# Search for a target volume per atom among crystals of space group P6/mmm

This search aims to identify, among 10 crystals of space group P6/mmm, one whose volume per atom equals 8.8 Å³ within 0.5 Å³. The volume per atom of each candidate is computed individually with PBEsol in VASP 6.6.1.

The table below gives the known mean atomic mass of every candidate.

```
candidate  mean atomic mass (u)
Mg2InB6                      25
TiTaB4                       45
CuC6                         19
EuAg5                       115
ZrNi6Si6                     47
CaMg9Co2                     31
TiCu2                        58
CoNiSn2                      89
Sc2Nb2Al3                    51
TaAl2                        78
```

Among crystals of space group P6/mmm, earlier results indicate that a higher mean atomic mass mostly goes with a larger volume per atom. The search uses this as a guide.

1. The first candidate is TiCu2, with a calculated volume per atom of 12.8 Å³.
2. Because the result lies above the target, the choice falls on a crystal with a lower mean atomic mass, namely CaMg9Co2 (31 u). The calculated value is 22.0 Å³.
3. Against the expected tendency, CaMg9Co2 takes the result further from the target. The mean atomic mass evidently does not determine the outcome alone, and the search goes on. As the value is too high, a candidate with a lower mean atomic mass is selected, namely CuC6, with 19 u. Its result is 8.7 Å³.

With this result inside the tolerance, the search identifies this crystal as the one sought.